**Finding the biaxial strain in its plane at which CrPS4 (single layer) reaches a target electron affinity**

We want an electron affinity of 5.005 eV for CrPS4 (single layer), within 0.005 eV. The setting to change is the biaxial strain in its plane. All runs are PBEsol calculations in GPAW 26.7.0. The available settings are -1, -0.5, 0, +0.5 and +1 %. Runs at any other setting are not possible.

At 0 %, the first run gives 5.031 eV.

The value is too high. We do not yet know the direction, so a second run is made at +1 %. The result is 5.075 eV.

A linear estimate puts the target at about -0.59 %. We choose the nearest setting, -0.5 %. The run gives 5.006 eV.

The result lies within the tolerance of the target value. We stop.